# Which of the films that contain cobalt has the density of states near the Fermi level I am after

Using PBE in GPAW 26.7.0, I compute the density of states near the Fermi level of one candidate after another among 9 films that contain cobalt until one is at 1.210 states/eV per atom to within 0.020 states/eV per atom.

From earlier calculations I already have the mean nearest-neighbour distance of each candidate:

```
candidate     crystal structure                     film  mean nearest-neighbour distance (Å)
CoPtGe2(100)             Pmn2_1                    3.6 Å                                 2.43
Co2Ir(001)                 C2/c                   10.4 Å                                 2.52
Co2RhRu(110)             P4/mmm                    5.6 Å                                 2.53
TiCoSi(001)                Pnma                    3.4 Å                                 2.35
CoNiSi4(110)           I4_1/amd                    3.8 Å                                 2.30
YHfCoNi(010)             Pmc2_1                   10.3 Å                                 2.55
GaCo(110)             CsCl type                    8.2 Å                                 2.46
CoGe2(10-10)          CdI2 type                   10.5 Å                                 2.35
CoRu4(10-10)                  –  12 Å, Co at the surface                                 2.60
```

Among films that contain cobalt, a larger mean nearest-neighbour distance has mostly gone with a higher density of states near the Fermi level in earlier results, so I let that guide the choice.

The first candidate is YHfCoNi(010), and its density of states near the Fermi level comes out as 0.838 states/eV per atom. The result is below the target, so I picked CoRu4(10-10), with a larger mean nearest-neighbour distance of 2.60 Å. Result: 1.209 states/eV per atom. This is within tolerance, so the search ends here after two runs.